**Screening crystals of space group R3m for a target effective electron mass**

Using GLLB-SC in GPAW 26.7.0, we calculate the effective electron mass of one candidate after another from 10 crystals of space group R3m until one comes within 0.01 mₑ of 0.68 mₑ. All structures had first been relaxed with r2SCAN, and the calculations were then done on them. Each candidate's band gap, known from earlier work of this kind, is given in the table that follows.

<table>
<tr><th>candidate</th><th>band gap (eV)</th></tr>
<tr><td>SrSbH</td><td>1.1</td></tr>
<tr><td>NaCNO</td><td>8.2</td></tr>
<tr><td>Tl3Se3N</td><td>0.5</td></tr>
<tr><td>LiCNO</td><td>8.1</td></tr>
<tr><td>Ba3AsPO8</td><td>7.7</td></tr>
<tr><td>Sn4Se3S5</td><td>1.5</td></tr>
<tr><td>Ga2AsP</td><td>1.8</td></tr>
<tr><td>SrPH</td><td>2.2</td></tr>
<tr><td>Tl3BiSe3</td><td>2.0</td></tr>
<tr><td>GeSnSeS</td><td>0.6</td></tr>
</table>

Within crystals of space group R3m, earlier calculations suggest that a larger band gap usually comes with a larger effective electron mass. That tendency guides which candidate is tried next. The search begins with Tl3BiSe3, for which the calculation gives 0.51 mₑ. That is too low, so the next candidate is a crystal with a larger band gap: SrPH, whose band gap is 2.2 eV. It gives 0.44 mₑ. Contrary to the rule of thumb, SrPH takes us further from the target. Clearly band gap is not the only factor, and we continue. Since the value falls short of the target, the next candidate should have a larger band gap. This is Ba3AsPO8, at 7.7 eV, which yields 0.59 mₑ. Since the value falls short of the target, the next candidate should have a larger band gap. This is NaCNO, at 8.2 eV, which yields 0.67 mₑ. This is the crystal that was sought, so the search stops after four runs.